I looked for the pressure that brings the mean nearest-neighbour distance of Sc8AlInN10 (R-3m) to 2.199 Å, within 0.002 Å, using PBE in VASP and trying one setting after another. Bear in mind that the calculations can be set up at 0, 3, 6, 9 and 12 GPa and at no other settings.

The first setting was 9 GPa, with a result of 2.209 Å.

Since the value was too high and pressure usually brings the atoms closer together, the sensible next step was 12 GPa. It gave 2.200 Å. Since this lies within the tolerance, the search was complete after two runs.